We want to find the biaxial strain in the (0001) plane that brings the mean nearest-neighbour distance of MgZnO2 (P3m1) to 1.9562 Å, within 0.0007 Å. The mean nearest-neighbour distance is calculated with LDA, using VASP. Only the settings 0, +0.5, +1 and +1.5 % can be used for the calculations.

The first run, at 0 %, gives 1.9511 Å. The value so far is too low. Since stretching a crystal usually moves its atoms apart, the next run moves to +0.5 %, which gives 1.9546 Å.

That step was in the right direction but too short. We go further, to +1 %, which gives 1.9581 Å. Between +0.5 % and +1 %, two adjacent settings, the result passes through 1.9562 Å, yet neither setting lands within the tolerance. The closest result is 1.9546 Å, from +0.5 %. A linear estimate places 1.9562 Å at roughly +0.73 %.

All of the runs described above appear in the table below, listed in order of execution.

<table>
<tr><th>strain (%)</th><th>mean nearest-neighbour distance (Å)</th></tr>
<tr><td>0</td><td>1.9511</td></tr>
<tr><td>0.5</td><td>1.9546</td></tr>
<tr><td>1</td><td>1.9581</td></tr>
</table>